Selection of a crystal from crystals that contain tin by its volume per atom

The question is which of 10 crystals that contain tin has a volume per atom of 28.28 Å³, within 0.50 Å³. The volume per atom is calculated for one candidate at a time with LDA in SIESTA.

The following table lists the mean atomic mass of the candidates, which is known beforehand.

```
candidate      structure  mean atomic mass (u)
K2SnO3              Pnma                 40.82
Li2CdSn          Heusler                 61.25
Sn2TeSe             R-3m                111.00
SiGe6Sn3             R3m                 82.00
Ge3Sn3Te3SeS2         Cm                 91.66
CaSnO2              Pmma                 47.70
GeSnSe2S2             Pm                 68.90
HfSnSe4            P-3m1                102.18
SnPbAs2              R3m                118.94
Mo2Sn2Se3S5           Cm                 68.88
```

Previous results on crystals that contain tin were used as a guide. For these, a higher mean atomic mass has mostly been accompanied by a larger volume per atom. Starting with GeSnSe2S2, a value of 22.03 Å³ is found. The value is too low. A candidate with a higher mean atomic mass, HfSnSe4 at 102.18 u, was calculated next and yields 24.30 Å³. To bring the result up, SnPbAs2 was tried, having a higher mean atomic mass of 118.94 u. It gives 32.62 Å³. The linear estimate based on the last two points gives a mean atomic mass of about 110.20 u. Among the candidates not yet calculated, Sn2TeSe is closest at 111.00 u. It gives 28.42 Å³. With the target of 28.28 Å³ matched within tolerance, the search ends at this crystal after four runs.